The question is at which biaxial strain in the (0001) plane the maximum atomic spin moment of YFe2 (P6_3/mmc) reaches 1.77 μB, within 0.01 μB. I answered it with PBEsol calculations in GPAW 26.7.0. I can only run it at 0, +0.75, +1.5 and +2.25 %.

I started at 0 %. That gives 1.69 μB. My first run sat at the very end of the available settings. Its value came out too low. So the search can only move in one direction. I ran +1.5 % next. The result is 1.77 μB. This is close enough to 1.77 μB. The search ends after two runs.